At what pressure does the band gap of NaMgAs (P4/nmm) come to 1.033 eV (within 0.020 eV)? To find out, we ran LDA calculations in FLEUR MaX-R8.1. All geometries were relaxed with PBEsol beforehand. Only a fixed set of settings is available for runs, namely 0, 0.5, 1 and 2 GPa.

At 0 GPa, the first calculation gives 0.897 eV. The first run already used the setting at one end of the range, and the result came out too low. That leaves only the settings on one side, so the next run uses 0.5 GPa, which gives 0.948 eV. A linear estimate from the last two runs gives about 1.33 GPa. The nearest setting we can use is 1 GPa, and it gives 0.997 eV. The step helped but did not get us there, so we push on to 2 GPa, which gives 1.089 eV. No setting hits the target here. 1 GPa and 2 GPa sit next to each other and their results bracket 1.033 eV, yet both miss the tolerance. The nearest one is 1 GPa, at 0.997 eV, and interpolating linearly between them puts the target at roughly 1.39 GPa.